**Which of the crystals of space group P4/mmm that contain germanium reaches a target basal-plane Drude plasma energy**

Among 9 crystals of space group P4/mmm that contain germanium, we look for one with a basal-plane Drude plasma energy of 2.5 eV, within 0.2 eV, calculating each candidate separately with PBEsol in GPAW 26.7.0. Below, the volume per atom of each candidate is given as found in earlier calculations.

```
candidate  volume per atom (Å³)
Pt2SiGe                   15.22
NiRuGe2                   13.02
TiMoGe4                   15.20
TiVGe2                    16.03
Pd2SiGe                   14.77
NbMoGe4                   15.37
Ru2SiGe                   12.95
TiTaGe2                   15.90
HfTiGe2                   18.30
```

Among crystals of space group P4/mmm that contain germanium, a larger volume per atom mostly goes with a lower basal-plane Drude plasma energy, according to earlier results. The search uses this to choose the next candidate. For TiVGe2, the first candidate, the calculated basal-plane Drude plasma energy is 3.0 eV. The result lies above the target. The next candidate therefore has a larger volume per atom: HfTiGe2, at 18.30 Å³, which gives 2.5 eV. This crystal meets the target within the tolerance, which ends the search after two runs.